Tuning the minimum direct gap of NaAlO2 (R-3m) through the strain along [1-100] under uniaxial stress

The aim of this part of the work was to locate the strain along [1-100] under uniaxial stress for which the minimum direct gap of NaAlO2 (R-3m) equals 7.189 eV within a tolerance of 0.004 eV. The calculations were carried out with PBE0@PBE in GPAW. Prior to these calculations, the crystal structures were relaxed with PBE. Since runs are possible only at -1, -0.5, 0, +0.5 and +1 %, the answer is restricted to these values.

We began at 0 %, where the calculation yields 7.175 eV.

The result lies below the target. Because one run alone does not indicate the direction of change, we carried out a second calculation at +0.5 %, which yields 7.146 eV.

The value moved away from the target with the last step, so a run on the opposite side, at -0.5 %, was carried out and gives 7.189 eV.

The result is thus within the tolerance, and the search concluded after three runs in total.